Which of 13 crystals that contain germanium has a minimum direct gap of 2.8 eV within 0.2 eV? Candidates are calculated one at a time with LDA in CP2K. Known formation energies of the candidates, from earlier calculations, are as follows.

```
candidate,formation energy (eV/atom)
Si5Ge11 (P3m1),0.0301
SiGe (wurtzite),0.0353
SiGe2 (P-3m1),0.0107
GeO2 (P6_3/mmc),-1.7316
Mg2SiGeN4 (Pc),-1.1967
Ge2SnTe3 (P3m1),-0.1186
GeBi2Sb2Te7 (P3m1),-0.1455
Si2GeO6 (C222),-2.5971
Ge2Sb4Te7Se (Cm),-0.1022
Si5GeN8 (Cc),-1.3206
Si5GeP8 (Cc),0.0131
SiGe7 (P-43m),0.0053
Mg3SiGe2N6 (C2/m),-0.8574
```

The choice of candidate follows a trend seen in earlier results for crystals that contain germanium. There, a higher formation energy mostly comes with a smaller minimum direct gap.

The search starts with Mg2SiGeN4, which gives 3.9 eV. The last value is too high. Moving to a higher formation energy, the next candidate is GeBi2Sb2Te7, with -0.1455 eV/atom. It gives 0.2 eV. From a straight line through the two latest results, the target corresponds to a formation energy of about -0.8842 eV/atom. The next candidate is Mg3SiGe2N6, at -0.8574 eV/atom, with a result of 2.9 eV. This crystal is the one sought. The search is complete.